## The biaxial strain in the (0001) plane at which NiPtTe2 (R3m) reaches a target volume per atom

The aim here is to find the biaxial strain in the (0001) plane that gives NiPtTe2 (R3m) a volume per atom of 20.574 Å³ within 0.010 Å³. All calculations were done with PBE+D3(BJ) in GPAW 26.7.0. Only -0.5, 0, +0.5 and +1 % can be used as settings.

At -0.5 %, the first calculation yields 20.511 Å³. The value so far is too low. Since stretching a crystal usually gives it more volume, I moved to 0 %, which gave 20.576 Å³. That is close enough to the target of 20.574 Å³, and no further runs were needed. By interpolation between the runs, the value of exactly 20.574 Å³ corresponds to roughly -0.015 %.